# Tuning the lattice parameter b of Si2SnO6 (C222) by pressure

To establish the pressure at which the lattice parameter b of Si2SnO6 (C222) equaled 9.15 Å to within 0.04 Å, a series of r2SCAN calculations was run in VASP. Only the settings 0, 2.5, 5 and 7.5 GPa were available for the calculations.

A first calculation was performed at 0 GPa and yielded 9.54 Å. Because pressure usually shortens the lattice parameters and the last result was too high, the search proceeded to 2.5 GPa. This run gave 9.37 Å. Drawing a straight line through the last two points gave an estimate of about 5.7 GPa. The nearest available setting was 5 GPa, which gave 9.13 Å. This met the target of 9.15 Å within the tolerance, completing the search after three runs.